### Tuning the lattice parameter c of BiSb3Te4Se2 (Imm2) through the pressure

This page records a search for the pressure that gives BiSb3Te4Se2 (Imm2) a lattice parameter c of 22.55 Å, within 0.02 Å. All runs were made with PET-MAD-S 1.6 in UPET. Runs may be carried out at 0, 0.5, 1 and 1.5 GPa, and at no other settings.

The search is started at 0 GPa, where 23.00 Å results. It is known that pressure usually shortens the lattice parameters. With the current value too high, the search was therefore moved to 0.5 GPa, which gave 22.82 Å.

The direction was right, but the step was too short. A run further on, at 1.5 GPa, gives 22.54 Å. Since the tolerance is satisfied, the search stops at this point, after three runs. About 1.464 GPa is obtained by interpolation as the setting for exactly 22.55 Å.